**Finding the biaxial strain in the (010) plane that gives Si3GeSn2N8 (Pm) the wanted band gap**

The question was which biaxial strain in the (010) plane brings the band gap of Si3GeSn2N8 (Pm) to 2.06 eV, give or take 0.01 eV. I answered it with LDA runs in CP2K 2026.2. The structures were relaxed first, with PBE. These calculations used them as they were. The calculations can only be done at -3, -2, -1 and 0 %, so those are the values to pick from.

The starting point was 0 %, which gave 1.93 eV. The value from the first run was too low, and that run already used an extreme setting. So the search can only go one way. -2 % comes next and gives 2.14 eV.

A straight line through the last two runs reaches the target at about -1.2 %. The nearest available setting is -1 %. It gave 2.06 eV. This lies within the tolerance of the target. The search took three runs.

The table below lists every run in order.

| strain (%) | band gap (eV) |
|---|---|
| 0 | 1.93 |
| -2 | 2.14 |
| -1 | 2.06 |